**Search among films that contain phosphorus for a given work function**

The task is to find, among 12 films that contain phosphorus, one whose work function is 3.9 eV within 0.1 eV. Calculations use PBEsol in the unnamed plane-wave code, one crystal at a time.

Candidates and their mean nearest-neighbour distance, known from earlier calculations:

```
candidate           crystal structure                    film  mean nearest-neighbour distance (Å)
NiP2(001)                        Pa-3                   8.1 Å                               2.1650
AlGaSbP(11-20)                    R3m                   6.3 Å                               2.4293
ZnP2(010)                      Pna2_1                   7.6 Å                               2.2340
CaCo2P2(100)                   I4/mmm                   3.8 Å                               2.2553
Ga5P3N2(110)                        –  10 Å, N at the surface                               2.1286
ZrVP(001)                        Pnma                   7.8 Å                               2.4757
La3PTe2(110)                   I4/mmm                   6.3 Å                               2.9699
Ni2AsP(11-20)                   P-6m2                   5.2 Å                               2.2386
Ta10Ga2B3P5(11-20)                  –  8 Å, Ga at the surface                               2.3133
Ta3Mo9P4N8(10-10)                   –   7 Å, P at the surface                               2.1693
AlBP2(100)                       C2/m                  17.7 Å                               2.0027
Li2AuP(0001)                 P6_3/mmc                  15.5 Å                               2.4992
```

The choice is guided by earlier results for films that contain phosphorus: where the mean nearest-neighbour distance is larger, the work function is mostly smaller.

1. Calculated first, Ni2AsP(11-20) has a work function of 5.0 eV.
2. Too high. Next comes Li2AuP(0001), with a larger mean nearest-neighbour distance of 2.4992 Å, giving 1.9 eV.
3. A linear estimate gives a mean nearest-neighbour distance of about 2.3311 Å. The closest remaining candidate is Ta10Ga2B3P5(11-20), at 2.3133 Å, with 4.8 eV.
4. Joining the last two results by a straight line points to a mean nearest-neighbour distance of about 2.3710 Å. Among the rest, AlGaSbP(11-20), at 2.4293 Å, is closest. Its result is 5.0 eV.
5. For AlGaSbP(11-20), the result moved away from the target. Mean nearest-neighbour distance does not tell the whole story, so the search continues. Since the value was above the target, we chose a crystal with a larger mean nearest-neighbour distance. The choice was ZrVP(001), at 2.4757 Å, which gave 3.9 eV.

This crystal is the one looked for, found after five runs.